**Ag (fcc): adjusting pressure to reach a chosen lattice parameter a**

At which pressure does Ag (fcc) have a lattice parameter a of 4.02 Å, within 0.01 Å? We answer this question with PBEsol calculations in VASP. Our runs are limited to the settings 0, 3, 6 and 9 GPa.

At 6 GPa, our first run yields 3.99 Å. So far the result is too low. We know that pressure usually shortens the lattice parameters. This points to 3 GPa, which yields 4.02 Å. The result falls within the tolerance, so no further run is needed.